## Search for a wanted band gap among crystals that contain aluminium

Among 8 crystals that contain aluminium, the task is to find one with a band gap of 1.4 eV, within 0.1 eV. The band gap is calculated with WC in FLEUR, one candidate at a time. The calculations were performed on crystal structures previously relaxed with HSE06. The table below lists the mean atomic mass of each candidate, which is already known.

```json
[
  {"candidate": "Al2CdTe4", "structure": "P-42m", "mean atomic mass (u)": 96.68},
  {"candidate": "ScAlO3", "structure": "R-3c", "mean atomic mass (u)": 23.99},
  {"candidate": "LiAl2AgSe4", "structure": "I-4", "mean atomic mass (u)": 60.58},
  {"candidate": "Al2HgTe4", "structure": "P-42m", "mean atomic mass (u)": 109.28},
  {"candidate": "AlCuO2", "structure": "R-3m", "mean atomic mass (u)": 30.63},
  {"candidate": "CaAl2Te4", "structure": "P-42m", "mean atomic mass (u)": 86.35},
  {"candidate": "NbAlPb2O6", "structure": "Fm-3m", "mean atomic mass (u)": 63.03},
  {"candidate": "AlCuS2", "structure": "P6_3/mmc", "mean atomic mass (u)": 38.66}
]
```

Earlier results for crystals that contain aluminium show that those with a higher mean atomic mass mostly have a smaller band gap. This guides the choice of candidates. We start with ScAlO3, which gives 4.0 eV. The result is above the target. We therefore move to a crystal with a higher mean atomic mass, namely Al2HgTe4 (109.28 u), which gives 0.8 eV. A linear estimate from the last two results places the target near a mean atomic mass of 93.29 u. The closest remaining candidate is Al2CdTe4 (96.68 u), which gives 1.4 eV. Al2CdTe4 meets the target with 1.4 eV, after three runs.